## Search for the pressure that gives ZrTiSe4 (P-4m2) the wanted lattice parameter a

Calculations with PET-OMAD-S (UPET 0.3.1) were used to establish which pressure brings the lattice parameter a of ZrTiSe4 (P-4m2) to 4.489 Å, with a tolerance of 0.002 Å. Only the settings 0, 0.5, 1 and 2 GPa were accessible in the calculations.

A value of 4.492 Å is obtained in the first run, at 0 GPa. Given that pressure usually shortens the lattice parameters, and that the value so far is too high, the next setting is 1 GPa. It gives 4.477 Å. Somewhere between 0 GPa and 1 GPa the target must be reached, and a run at 0.5 GPa gives 4.484 Å. For the neighbouring settings 0 GPa and 0.5 GPa, the results lie on either side of 4.489 Å, yet neither is close enough. The search therefore ends without a match. The nearest result, 4.492 Å, belongs to 0 GPa, and a linear estimate puts the target at about 0.19 GPa.

For reference, the runs discussed above are summarized below in chronological order.

\begin{tabular}{lr}
\hline
pressure (GPa) & a (Å) \\
\hline
0 & 4.492 \\
1 & 4.477 \\
0.5 & 4.484 \\
\hline
\end{tabular}